SiC (wurtzite): pressure for a specified mean nearest-neighbour distance

For SiC (wurtzite), the pressure giving a mean nearest-neighbour distance of 1.8884 Å, within 0.0008 Å, is located through PBE calculations in VASP. The answer must come from runs at 0, 1.5, 3 and 6 GPa, since these are the only settings that can be computed.

The search begins at 0 GPa, with a result of 1.8925 Å.

The current value is too high, and pressure usually brings the atoms closer together. The search therefore moves to 1.5 GPa. The result there is 1.8882 Å. The target is met within the tolerance, which ends the search.